A search among films that contain calcium for a given surface energy

The target is a surface energy of 1.142 J/m², within 0.030 J/m². There are 10 films that contain calcium to choose from. Each is calculated in turn with MACE-MPA-0 in MACE 0.3.16.

The table below shows the mean nearest-neighbour distance for each candidate. The values come from earlier calculations.

| candidate | crystal structure | film | mean nearest-neighbour distance (Å) |
|---|---|---|---|
| CaAlSi(11-20) | P-6m2 | 16.8 Å | 2.686 |
| CaBe2Ge2(100) | P4/nmm | 8.1 Å | 2.474 |
| CaEu(11-20) | WC type | 5.8 Å | 3.897 |
| CaRuO3(100) | Pnma | 11.1 Å | 2.045 |
| CaCu2Si2(100) | I4/mmm | 6.1 Å | 2.508 |
| CaSb2O6(11-20) | P-31m | 10.5 Å | 2.024 |
| CaSi2(11-20) | CdI2 type | 7.7 Å | 2.596 |
| CaPd2Ge2(100) | I4/mmm | 6.5 Å | 2.618 |
| SrCa2BiP(110) | P4/mmm | 12.3 Å | 2.910 |
| CaBi2(001) | Cmcm | 6.8 Å | 3.238 |

Among films that contain calcium, a larger mean nearest-neighbour distance mostly goes with a lower surface energy. This follows from earlier results and guides the search. For CaBe2Ge2(100), the first candidate, the calculated surface energy is 0.795 J/m². The result is below the target. The next choice is CaSb2O6(11-20), with a smaller mean nearest-neighbour distance of 2.024 Å. It gives 1.264 J/m². The last two results, on a straight line, put the target near 2.141 Å in mean nearest-neighbour distance. The nearest remaining candidate, CaRuO3(100) (2.045 Å), gives 1.165 J/m². This matches the target of 1.142 J/m². The search stops with this crystal.